### Finding the strain along [110] under uniaxial stress that gives PdRh (P4/mmm) a target minimum optical phonon frequency

Here the goal is a minimum optical phonon frequency of 135.1 cm⁻¹ for PdRh (P4/mmm), to within 1.0 cm⁻¹, by adjusting the strain along [110] under uniaxial stress. I did the calculations with MACE-MPA-0 in MACE. I can only run the calculations at -3.6, -2.4, -1.2 and 0 %, so the answer has to come from one of those settings.

At 0 % the first calculation gives 141.1 cm⁻¹. With the first run placed at one end of the range of settings and its result too high, all remaining candidates lie on a single side. Among them, -1.2 % comes next, and it gives 135.5 cm⁻¹. This is close enough to 135.1 cm⁻¹, so no further runs were needed.